Using VASP 6.6.1 with G0W0@PBE, the band gap is calculated for one of 11 crystals that contain gallium after another, until one comes within 0.10 eV of 1.92 eV. The crystal structures were relaxed with PBE before these calculations. The table below gives the known mean atomic mass for each candidate.

```
candidate             mean atomic mass (u)
AlGaAsP (I2_12_12_1)                  50.7
YGaN2 (Cm)                            46.7
AlGa2P3 (I-4m2)                       43.2
LiGaSeS (P3m1)                        46.9
Al2GaN3 (Immm)                        27.6
GaInN2 (Cm)                           53.1
Al2Ga2AsP3 (Fmm2)                     45.2
ScGaSi2O7 (C2)                        25.7
Al2GaBN4 (Pm)                         23.8
Ga5As4P (I-4)                         67.9
AlGaInP3 (Cm)                         50.7
```

Earlier results for crystals that contain gallium show that those with a higher mean atomic mass mostly have a smaller band gap, which helps guide the choice.

1. A first calculation for AlGa2P3 yields a band gap of 2.25 eV.
2. Too high. Moving to a higher mean atomic mass, the next choice is Al2Ga2AsP3 (45.2 u), which yields 1.95 eV.

This crystal is within the tolerance, and the search is complete.